## Selecting a crystal by effective hole mass from among crystals that contain hydrogen

Target: an effective hole mass of 2.161 mₑ, within 0.200 mₑ, among 8 crystals that contain hydrogen. Candidates are calculated sequentially with LDA in GPAW 26.7.0. The geometries used here were obtained from an earlier relaxation with PBEsol. Each candidate's minimum direct gap has already been calculated. The values are summarised in the table below.

```
candidate	structure	minimum direct gap (eV)
SrHF	half-Heusler	4.38
Na2PtH4	I4/mmm	1.96
Li2PdH4	I4/mmm	1.96
BeH2	P3_121	6.96
CaHF	half-Heusler	4.81
MgHF	half-Heusler	3.94
Sr5As3H	P6_3/mcm	0.57
Mg3H2Cl4	I4/mmm	3.54
```

Earlier results for crystals that contain hydrogen show that those with a larger minimum direct gap mostly have a larger effective hole mass, and this guides the choice of the next candidate. The search starts with Na2PtH4. Its effective hole mass comes out at 1.885 mₑ. Since the value is too low, Mg3H2Cl4 is tried next because of its larger minimum direct gap of 3.54 eV. Its result is 0.835 mₑ. Unexpectedly, Mg3H2Cl4 moves the result away from the target, indicating that more than the minimum direct gap is at work. Further candidates are therefore calculated. Since the value is too low, CaHF is tried next because of its larger minimum direct gap of 4.81 eV. Its result is 2.141 mₑ. That matches the target within the tolerance, and the search stops.